It is to be found which of 13 crystals of space group P2 that contain oxygen reaches a volume per atom of 9.1 Å³ to within 0.3 Å³. For this, PBEsol calculations in SIESTA are run on one candidate at a time.

Known values of the mean atomic mass are available for every candidate, as listed here.

```
candidate,mean atomic mass (u)
LaYTa2O8,59.81
Li6BiAsO8,28.35
Hf2TiTaO8,59.48
SiGeSnO6,35.05
SiGe2SnO8,35.00
LaScTaNbO8,48.81
HfSiGeO6,41.69
Hf2TiNbO8,52.15
Li6SbAsO8,22.89
YScTa2O8,51.98
Hf2TiVO8,48.65
Nb2GaInO8,41.53
HfTiMo2O8,45.52
```

Earlier results for crystals of space group P2 that contain oxygen show that those with a higher mean atomic mass mostly have a larger volume per atom. This trend is used to guide the choice of candidates.

A first calculation was made for YScTa2O8, giving 11.9 Å³. The last result lies above the target, which points to a crystal with a lower mean atomic mass. Nb2GaInO8, at 41.53 u, produces 11.4 Å³. That is too high, so the next candidate should have a lower mean atomic mass: SiGe2SnO8, with a mean atomic mass of 35.00 u. It gives 9.7 Å³. Since the result was too high, Li6BiAsO8 was chosen next for its lower mean atomic mass of 28.35 u. A value of 9.6 Å³ was obtained. Since the result was too high, Li6SbAsO8 was chosen next for its lower mean atomic mass of 22.89 u. A value of 9.2 Å³ was obtained. The result matches the target, 9.1 Å³, and this crystal is accepted. The search is completed after five runs.